# Effective hole mass of crystals that contain sodium: locating a target value

Among 11 crystals that contain sodium, we look for one with an effective hole mass of 1.3 mₑ, to within 0.1 mₑ. Candidates are calculated one after another with PBE+D3(BJ) in GPAW. From earlier calculations, the band gap of every candidate is known. The values are:

```
candidate    structure  band gap (eV)
NaBH4O4         P2_1/c           5.17
Na3Sb         P6_3/mmc           0.58
NaS           P6_3/mmc           1.26
Na2Cd3Te4        P-43m           1.03
Na3HI2          P4/mmm           3.74
Na2CaH2Cl2      P4/mmm           2.65
NaLi2F3           Immm           7.60
Na2Cd3Se4        P-43m           1.02
NaLiNb2Br12         Pc           1.45
NaBiAsBr           R3m           0.84
NaNbSb2O6         P4mm           0.69
```

Among crystals that contain sodium, a larger band gap has mostly gone with a larger effective hole mass in earlier results. The search uses this as a guide.

We start with Na3Sb. The result is 0.2 mₑ. Too low. Next is a crystal with a larger band gap, namely Na2CaH2Cl2 (2.65 eV), which gives 1.1 mₑ. Fitting a straight line to the last two results gives a band gap of roughly 3.11 eV. Of those left, Na3HI2 (3.74 eV) is nearest, and its value is 1.4 mₑ. The tolerance is met, and the search ends with this crystal.